The question is which of 8 crystals that contain aluminium has a formation energy of -0.396 eV/atom, to within 0.050 eV/atom. The formation energy is calculated for one candidate at a time with MACE at the MACE-MPA-0 level.

Each candidate's mean atomic mass is known from the outset and appears in the table that follows.

| candidate | structure | mean atomic mass (u) |
|---|---|---|
| TiAl3 | I4/mmm | 32 |
| NbAlMo | P3m1 | 72 |
| Nb6AlPt | Pm-3 | 97 |
| Sr4Al2PN | Amm2 | 56 |
| AlN | zinc blende | 20 |
| BaCaAl7Ga | P2 | 44 |
| AlGa2Sb3As4P2 | Cm | 74 |
| AlBiO4 | P3_121 | 50 |

The choice is guided by earlier results for crystals that contain aluminium, in which the formation energy is mostly higher where the mean atomic mass is higher.

The calculation for AlN, the first candidate, yields -1.452 eV/atom.

This is too low, so a crystal with a higher mean atomic mass is taken next: Sr4Al2PN, whose mean atomic mass is 56 u. It gives -0.411 eV/atom.

The target of -0.396 eV/atom is matched to within the tolerance, and the search among the crystals stops here.